The aim is to set the isotropic strain so that Al2O3 (corundum) reaches a pressure of −14.01 GPa, to within 0.60 GPa. Calculations with PBEsol in the unnamed plane-wave code are used for this. Only a fixed set of settings is allowed: +0.75, +1.5, +2.25 and +3 %.

A first calculation at +0.75 % gives −5.19 GPa.
The result so far is too high. Physics gives a guide here: compressing the lattice raises the pressure. Following it, we choose +2.25 % and obtain −14.14 GPa.
This meets the target of −14.01 GPa. We stop here.